### Searching crystals of space group Fmmm that contain tungsten for a chosen density of states near the Fermi level

The target is a density of states near the Fermi level of 0.8 states/eV per atom, within 0.1 states/eV per atom. The candidates are 8 crystals of space group Fmmm that contain tungsten. One candidate at a time is calculated with r2SCAN in the unnamed code.

Each candidate has a volume per atom from earlier calculations. These values are collected in the table.

```
candidate  volume per atom (Å³)
NbW2Si6                   13.78
W5Mo2                     15.83
Ta3W2                     17.07
VW2Si6                    13.16
TaW2Si6                   13.75
AlW2                      15.50
TaW6                      16.14
TaW2                      16.46
```

Earlier results for crystals of space group Fmmm that contain tungsten show a trend. Those with a larger volume per atom mostly have a higher density of states near the Fermi level. This guides the choice of candidate.

First, TaW2Si6 is calculated. It gives 0.2 states/eV per atom. The result falls short. Next comes TaW2, with a larger volume per atom of 16.46 Å³. The calculation gives 0.4 states/eV per atom. The value is too low. The search moves to a larger volume per atom. For Ta3W2, with 17.07 Å³, the result is 0.8 states/eV per atom. This crystal meets the target of 0.8 states/eV per atom. The search ends here.